Which of 12 crystals of space group Cm that contain selenium has a band gap of 0.99 eV, within 0.04 eV? The band gap is computed one candidate at a time with r2SCAN+D3(BJ) in VASP. Previous calculations provide the mean nearest-neighbour distance for each candidate, listed below.

```
candidate	mean nearest-neighbour distance (Å)
ZrHf2TiSe6S2	2.58
Sb2Te2Se	2.93
GaSb3Te2Se3S	2.67
In4TeSeS2	2.58
GaSb3Te2SeS3	2.62
Zr2HfSnSe8	2.67
Al6Te2Se3S	2.45
Bi4TeSe5	2.91
Ti2Sn3Se5S5	2.53
Ga6Te2Se3S	2.45
Mo3TeSe5	2.54
In6Te2Se3S	2.65
```

The choice uses a trend from earlier results for crystals of space group Cm that contain selenium: where the mean nearest-neighbour distance is larger, the band gap is mostly smaller.

The first candidate is Bi4TeSe5, with a band gap of 0.55 eV. Fell short. Next, GaSb3Te2Se3S, whose mean nearest-neighbour distance is smaller at 2.67 Å, gives 0.49 eV. GaSb3Te2Se3S breaks the rule of thumb and moves away from the target. The mean nearest-neighbour distance isn't everything. As the value fell short of the target, Al6Te2Se3S, whose mean nearest-neighbour distance is smaller at 2.45 Å, was calculated next and gave 1.46 eV. Too high. A larger mean nearest-neighbour distance should help, so GaSb3Te2SeS3 (2.62 Å) comes next and yields 0.52 eV. A linear estimate from the last two points gives a mean nearest-neighbour distance of about 2.54 Å. Mo3TeSe5 (2.54 Å) is nearest and gives 0.96 eV. This crystal fits, so the search stops.